WN (P6_3mc): determination of the biaxial strain in the (0001) plane that yields a specified mean nearest-neighbour distance

The target is a mean nearest-neighbour distance of 2.1628 Å ± 0.0006 Å for WN (P6_3mc). The biaxial strain in the (0001) plane is varied, and each setting is evaluated with PET-OMAD-S in UPET 0.3.1. Of all conceivable settings, runs are possible only at -0.8, 0, +0.8 and +1.6 %.

The first run, at 0 %, gave 2.1682 Å. As the result is too high and stretching a crystal usually moves its atoms apart, the search was moved accordingly. With -0.8 %, 2.1629 Å was obtained. The required value of 2.1628 Å is reproduced within the tolerance. No further settings were tried.